**Finding the biaxial strain in the (001) plane that gives HfSeS (Pm) the wanted volume per atom**

This memo tracks a search on HfSeS (Pm). The biaxial strain in the (001) plane is varied until the volume per atom is 22.662 Å³ within 0.030 Å³. All runs use MACE-MPA-0+D3(BJ) in MACE. We can run at -1.5, -1, -0.5 and 0 % and at no other setting.

First run, at -1.5 %: 22.142 Å³. It is known that stretching a crystal usually gives it more volume. The value is too low, so -1 % is the next setting. It gives 22.318 Å³. A straight line through the last two runs reaches the target at about -0.02 %. The nearest available setting is 0 %. It gives 22.672 Å³. The result is close enough to 22.662 Å³. The search ends here, after three runs.